## A search of crystals that contain magnesium for a given band gap

Problem: find one of 8 crystals that contain magnesium with a band gap of 0.67 eV, allowing 0.10 eV. Calculations use vdW-DF-cx in VASP 6.6.1, one candidate at a time. Structural relaxation was carried out separately, with HSE06, prior to these calculations. The mean atomic mass is already known for each candidate:

| candidate | mean atomic mass (u) |
|---|---|
| Mg3N2 (P6_3/mmc) | 20.19 |
| Mg6Te5Se (C2/m) | 71.90 |
| MgTe (rock salt) | 75.95 |
| Mg3Te2Se (Immm) | 67.85 |
| MgCN2 (P6_3/mmc) | 16.08 |
| MgGeO3 (R-3) | 28.99 |
| MgSe (rock salt) | 51.64 |
| Mg6TeSe5 (C2/m) | 55.69 |

The choice is guided by a trend seen in earlier results for crystals that contain magnesium: a higher mean atomic mass mostly comes with a smaller band gap.

A first calculation, for MgTe, yields a band gap of 0.56 eV. The result falls short of the target. We therefore choose Mg3Te2Se, whose mean atomic mass is lower (67.85 u), and obtain 0.59 eV. This is the required crystal. The search took two runs.